## Reaching a target lattice parameter c in BaTi2PbO6 (Amm2) through the pressure

To find the pressure at which BaTi2PbO6 (Amm2) has a lattice parameter c of 5.533 Å (within 0.008 Å), I ran PBEsol calculations in VASP 6.6.1. The set of possible settings is fixed: 0, 3, 6 and 9 GPa.

I started at 0 GPa, which gives 5.692 Å. So far the value is too high. The next setting follows from the fact that pressure usually shortens the lattice parameters, which points to 3 GPa. Its result is 5.622 Å.

A straight line through the last two runs reaches the target at about 6.8 GPa. The nearest available setting is 6 GPa, which gives 5.571 Å. The straight line through the two most recent points crosses the target at about 8.2 GPa. Running at 9 GPa, the nearest option, gives 5.529 Å. That is within the tolerance, so the search stops here.